### Target mean nearest-neighbour distance of Ca2TaSnO6 (P4/mmm): determination of the pressure

Target: a mean nearest-neighbour distance of 2.1382 Å for Ca2TaSnO6 (P4/mmm), within 0.0020 Å, set by pressure. Runs use LDA in VASP. The accessible settings are limited to 0, 2.5, 5 and 10 GPa.

A first run at 0 GPa yields 2.1515 Å. With the value too high and given that pressure usually brings the atoms closer together, the next run uses 2.5 GPa. It gives 2.1427 Å.

The last step went the right way but not far enough, so the next run is at 10 GPa, further on. It gives 2.1188 Å. A linear estimate from the last two runs puts the target near 3.9 GPa. The closest setting available is 5 GPa, which gives 2.1343 Å. The search ends without a match. Settings 2.5 GPa and 5 GPa are neighbours whose results bracket 2.1382 Å, yet both fall outside the tolerance. Closest is 5 GPa, at 2.1343 Å, and a straight line between the two results meets the target near 3.8 GPa.